This section determines, by PET-OMAD-S calculations in UPET 0.3.1, the pressure for which the lattice parameter a of AlAs (zinc blende) is 5.640 Å, within 0.003 Å. The setting can take only the values 0, 0.5, 1, 1.5 and 2 GPa, and no others are available for calculation.

Starting at 0.5 GPa, the calculation gives 5.666 Å. At this stage the result was too high. It is known that pressure usually shortens the lattice parameters. Accordingly, the search moved to 1.5 GPa, where the calculated value was 5.639 Å. This satisfies the tolerance. In total the search comprised two runs.